In this protocol the formation energy of 8 crystals of space group Cm that contain sulfur is calculated one crystal after the other with PET-MAD-S 1.6+D3(BJ) in UPET until one of them reaches −1.0119 eV/atom within 0.0200 eV/atom.

The following table lists the volume per atom of each candidate, as known from earlier calculations.

| candidate | volume per atom (Å³) |
|---|---|
| Sb4Te3S3 | 28.9 |
| Bi2Sb2Te3S3 | 29.5 |
| NbReMoS6 | 18.1 |
| Zn6Te5S | 26.4 |
| Zn5PbSe3S3 | 22.9 |
| Cd5PbSe3S3 | 27.8 |
| Hg5PbSe3S3 | 28.4 |
| GaInSeS | 25.3 |

Earlier results for crystals of space group Cm that contain sulfur show that those with a larger volume per atom mostly also have a higher formation energy, and this guides the choice of the next candidate. For Zn5PbSe3S3, with which the search opens, the result is −0.8137 eV/atom. The result is above the target, so we continue with NbReMoS6, a candidate with a smaller volume per atom (18.1 Å³), and obtain −1.0184 eV/atom. The crystal therefore matches the target within the tolerance and is the one the search was looking for.